This section searches 10 crystals of space group Cm that contain phosphorus for one with a Young's modulus of 79.9 GPa, to within 4.0 GPa. Candidates are calculated one at a time with PET-MAD-S 1.6 in UPET.

The following table collects the formation energy of every candidate, taken from earlier calculations.

| candidate | formation energy (eV/atom) |
|---|---|
| Al4SbAsP2 | -0.528 |
| K8Sb5P | -0.558 |
| Al4AsP3 | -0.702 |
| In4SbAsP2 | -0.304 |
| Al2PN | -0.981 |
| Ga2In2SbAsP2 | -0.325 |
| Ga4SbAsP2 | -0.378 |
| Ag2SbPS6 | -0.172 |
| AlGa3Sb3P | -0.274 |
| AlGaIn4P6 | -0.440 |

Earlier results for crystals of space group Cm that contain phosphorus indicate that a higher formation energy mostly goes together with a lower Young's modulus. The choice of candidates was based on this. The search begins with Ga4SbAsP2, for which the calculation gives 100.8 GPa. As this is above the target, the next candidate is AlGa3Sb3P, whose formation energy of -0.274 eV/atom is higher. Its calculation yields 81.2 GPa. This crystal therefore meets the target of 79.9 GPa, and no further candidates need to be examined.